## Adjustment of strain along [010] under uniaxial stress for a prescribed uniaxial stress of MgSnO2 (P2_1/m)

The strain along [010] under uniaxial stress at which the uniaxial stress of MgSnO2 (P2_1/m) comes to 0.3 GPa, within 0.1 GPa, is sought. Calculations were performed with PBEsol in VASP. No settings other than -1, -0.5, +0.5 and +1 % were considered in the calculations.

The value obtained in the first run, at −0.5 %, is −0.3 GPa. The next run used +0.5 %, which gave 0.2 GPa. This setting was chosen on the side indicated by physics, since more stretching needs more tensile stress and the preceding value was too low. The deviation from the target is within the tolerance. The search was therefore closed.